This section identifies a crystal among 10 films with (11-20) faces whose surface energy equals 0.30 J/m² within 0.03 J/m². Each candidate is calculated in turn with PET-MAD-S 1.6+D3(BJ) in UPET.

The table below gives the mean nearest-neighbour distance of every candidate from earlier calculations.

| candidate | crystal structure | film | mean nearest-neighbour distance (Å) |
|---|---|---|---|
| MgCd2O3(11-20) | P3m1 | 5.2 Å | 2.01 |
| Al2CS(11-20) | P3m1 | 6.9 Å | 1.98 |
| CdSe(11-20) | wurtzite | 4.3 Å | 2.58 |
| GaInSbAs(11-20) | R3m | 6.5 Å | 2.53 |
| CaCd2As2(11-20) | P-3m1 | 8.7 Å | 2.72 |
| Ca2NCl(11-20) | P-3m1 | 7.2 Å | 2.37 |
| ScInPN(11-20) | R3m | 7.5 Å | 2.16 |
| AlCuTe2(11-20) | P3m1 | 8.5 Å | 2.56 |
| HgSe(11-20) | wurtzite | 4.4 Å | 2.56 |
| CdHgTeS(11-20) | R3m | 8.7 Å | 2.58 |

The choice of candidates follows a trend seen in earlier results for films with (11-20) faces. In these, a larger mean nearest-neighbour distance usually comes with a lower surface energy.

Our first calculation, for ScInPN(11-20), gives 0.91 J/m². The value exceeds the target. We therefore choose AlCuTe2(11-20), whose mean nearest-neighbour distance is larger at 2.56 Å, and obtain 0.40 J/m². Since the result is too high, the next candidate has a larger mean nearest-neighbour distance. CdHgTeS(11-20) (2.58 Å) gives 0.32 J/m². This crystal is therefore the one we look for, and the search ends.